The task is to locate the strain along [001] under uniaxial stress at which WMo (Cmmm) reaches a uniaxial stress of 2.7 GPa, with a tolerance of 0.6 GPa. Calculations were done with EAM in LAMMPS. Runs are available only at -1.6, -0.8, +0.8 and +1.6 %.

First, at +1.6 %: 5.8 GPa.

At this stage the value is too high. Given that more stretching needs more tensile stress, +0.8 % is the setting to try. It returns 2.9 GPa.

This lies within tolerance of the target of 2.7 GPa, and the search ends after two runs.